# Target work function among films with (311) faces

Target: work function of 4.985 eV (tolerance 0.080 eV). Candidates: 14 films with (311) faces. Method: PBEsol, VASP, one candidate per run. For each candidate, the mean nearest-neighbour distance from earlier calculations is listed below.

| candidate | crystal structure | film | mean nearest-neighbour distance (Å) |
|---|---|---|---|
| Al2Au5(311) | – | 9 Å, Al at the surface | 2.5954 |
| NiCu2(311) | fluorite | 11.4 Å | 2.3101 |
| La(311) | fcc | 10.8 Å | 3.5055 |
| Au2Ge3Sn(311) | – | 8 Å, Sn at the surface | 2.6132 |
| Co(311) | fcc | 10.4 Å | 2.3866 |
| AuGe2(311) | – | 8 Å, Ge at the surface | 2.5837 |
| CoSi2(311) | fluorite | 8.0 Å | 2.2767 |
| Au(311) | fcc | 3.7 Å | 2.7719 |
| Ag2Au5(311) | – | 9 Å, Ag at the surface | 2.8041 |
| Al7Ag2(311) | – | 11 Å, Ag at the surface | 2.7124 |
| Al(311) | fcc | 3.6 Å | 2.7743 |
| Sr(311) | bcc | 8.0 Å | 3.9608 |
| Mg(311) | fcc | 9.5 Å | 3.1175 |
| Ni(311) | fcc | 9.4 Å | 2.3929 |

Among films with (311) faces, a larger mean nearest-neighbour distance has mostly gone with a smaller work function in earlier results, and the search uses this. The search starts with La(311), which gives 3.002 eV. Since the value is below the target, CoSi2(311) is chosen for its smaller mean nearest-neighbour distance (2.2767 Å). Result: 4.989 eV. This crystal is the one that was looked for.